### On the share of Se replaced by S required for a prescribed band gap of CdSe (zinc blende)

Calculations with PBEsol in VASP are used to find the share of Se replaced by S at which the band gap of CdSe (zinc blende) is 0.929 eV, within 0.030 eV. Runs can be performed at 0, 25, 50, 75 and 100 % and at no other settings.

At 50 %, the first calculation yields 0.683 eV.

The first result lies below the target, but the direction in which to proceed cannot be inferred from one run. At 100 %, the value is 1.008 eV.

As the runs at 50 % and 100 % lie on either side of the target, the setting 75 % between them is tried next and gives 0.840 eV.

The available settings do not include one that reaches 0.929 eV within the tolerance. The results for the neighbouring settings 75 % and 100 % lie on either side of it, with 100 % the closer at 1.008 eV. Linear interpolation between these results gives about 88 %.